Screening crystals that contain potassium for a target minimum direct gap

Search among 14 crystals that contain potassium for a minimum direct gap of 4.227 eV (tolerance 0.200 eV). Each candidate run separately, HSE06 in VASP 6.6.1. Relaxation was done separately, with r2SCAN. Mean atomic mass of each candidate, already known:

```
candidate	structure	mean atomic mass (u)
K2TaNbO6	Cm	45
K3Sb	P6_3/mmc	60
KLaTiO4	P4/nmm	41
KAs4ClO6	P6/mmm	39
KZnP	P6_3/mmc	45
K5NaSe3	P-62m	51
KBe2BO3F2	R-3c	17
KAlSiO4	P6_3	23
K5Sr2Bi3	I4/mmm	100
KAs4IO6	P6/mmm	47
K3AsS4	I-42m	40
K2SnCl6	Fm-3m	46
KMgScH6	P-6m2	13
K2NaRhF6	Fm-3m	32
```

Previous results for crystals that contain potassium: higher mean atomic mass, mostly smaller minimum direct gap. Used to order the candidates.

Began with KAs4ClO6, which gives 4.774 eV. Too high, so the search moves to a higher mean atomic mass. K2TaNbO6, with 45 u, gives 3.766 eV. Linear estimate: mean atomic mass about 42 u. Closest remaining candidate KLaTiO4 (41 u): 4.222 eV. That meets the target of 4.227 eV, so this crystal is the one looked for. Stopped after three runs.